### Searching crystals of space group R3m that contain phosphorus for a target linear thermal expansion coefficient at 300 K

Which of 11 crystals of space group R3m that contain phosphorus has a linear thermal expansion coefficient at 300 K of 6.6 ×10⁻⁶/K, within 0.1 ×10⁻⁶/K? The linear thermal expansion coefficient at 300 K is determined for one candidate at a time with UPET using PET-OMAD-S. Earlier calculations provide the formation energy for every candidate, as summarised below.

| candidate | formation energy (eV/atom) |
|---|---|
| In2AsP | -0.19 |
| AlGa3P4 | -0.44 |
| GaBP2 | -0.18 |
| Ga4SbAs2P | -0.25 |
| In4SbAs2P | -0.14 |
| Al3GaAs3P | -0.42 |
| Al4SbAs2P | -0.35 |
| AlBPN | -0.81 |
| GaIn3As3P | -0.19 |
| K4ZnAsP | -0.40 |
| GaTlAsP | -0.05 |

Among crystals of space group R3m that contain phosphorus, earlier results indicate that a higher formation energy mostly goes together with a larger linear thermal expansion coefficient at 300 K, which served as a guide in selecting the next candidate. Beginning with GaBP2, one obtains a linear thermal expansion coefficient at 300 K of 4.8 ×10⁻⁶/K. Since the target is undershot, the next candidate is In4SbAs2P, whose formation energy is higher at -0.14 eV/atom, and it returns 5.1 ×10⁻⁶/K. Because the last value is too low, GaTlAsP is chosen next for its higher formation energy of -0.05 eV/atom, yielding 6.6 ×10⁻⁶/K. As this result meets the target within the tolerance, this crystal is the one being looked for, and the search was complete after three runs.